# Finding the pressure that gives InAgAu2Sn (P3m1) the wanted density

The aim of this search is the pressure that brings the density of InAgAu2Sn (P3m1) to 11.392 g/cm³ within 0.040 g/cm³. All runs use PBE in GPAW. My runs are restricted to 0, 2, 4 and 6 GPa.

My first calculation was at 0 GPa. The result is 10.813 g/cm³. The value so far was too low. Since pressure raises the density, I moved to 2 GPa, on the side this points to, and obtained 11.129 g/cm³. The linear estimate from the last two runs is about 3.7 GPa. At 4 GPa, the nearest setting I can use, the result is 11.399 g/cm³. With that, the target of 11.392 g/cm³ is met within the tolerance, after three runs in total.